### Search among crystals that contain ruthenium for a given formation energy

Target: a formation energy of −0.721 eV/atom, within 0.080 eV/atom. Candidates: 10 crystals that contain ruthenium. Method: PBE in VASP, one candidate at a time.

Candidates and their known mean atomic mass:

| candidate | mean atomic mass (u) |
|---|---|
| MnRuSi2Ge2 (Cmce) | 60 |
| CaRuO3 (I4/mcm) | 38 |
| SrCaRuO4 (I4mm) | 42 |
| Sc2TaNbRu4Si4 (Pm) | 73 |
| NbGaRhRu (P4mm) | 92 |
| NiPtRu2 (P4mm) | 114 |
| BaSrTiRuO6 (P4mm) | 47 |
| MnNi4Pt2Ru (Pmm2) | 98 |
| RuOsAs4 (P2/m) | 98 |
| CoNi2Ru2Si10 (Imm2) | 44 |

The search relies on a rule for crystals that contain ruthenium. From earlier results, those with a higher mean atomic mass mostly show a higher formation energy. The search begins with RuOsAs4, which gives −0.301 eV/atom. Too high. We pick a candidate with a lower mean atomic mass, NbGaRhRu (92 u). The result is −0.444 eV/atom. A straight line through the last two results points to a mean atomic mass of about 80 u. So Sc2TaNbRu4Si4, with 73 u, is next. This gives −0.763 eV/atom. This is the crystal the search looked for.